For 13 crystals of four elements, the task is to find one whose mean nearest-neighbour distance equals 1.993 Å within 0.030 Å, by calculating the mean nearest-neighbour distance of single candidates in VASP 6.6.1 with r2SCAN. Known values of the mean atomic mass for all candidates are given in the following table.

```
candidate           mean atomic mass (u)
In2GeTe2S2 (Imm2)                     89
Ga5AsP3N (R3m)                        53
Ta2W4CN5 (Cm)                         98
AlInSbN (R3m)                         69
YScGa2N4 (Cmmm)                       41
CuCSN (P6_3mc)                        30
CoNiSiGe (Pmn2_1)                     55
Ba3CaPd2O6 (C2)                       63
ZnAl2GeO6 (P4/mmm)                    29
Ga2BSbAs2 (P3m1)                      70
BaSrNi2O4 (Amm2)                      51
NaLi3Ta4O12 (R32)                     48
GaIn4Sb4As (R-3m)                    109
```

Among crystals of four elements, a higher mean atomic mass has mostly been found together with a larger mean nearest-neighbour distance in earlier results, and the search is guided accordingly.

The search begins with Ga5AsP3N, giving 2.247 Å.

As the last result is too high, CuCSN, with a lower mean atomic mass (30 u), was calculated next and gave 1.469 Å.

Joining the last two results by a straight line, the target corresponds to a mean atomic mass of approximately 45 u. The calculation for NaLi3Ta4O12, the nearest remaining candidate at 48 u, gave 1.999 Å.

This is within the tolerance of the target, so this crystal is the one sought, and the search was ended after three runs.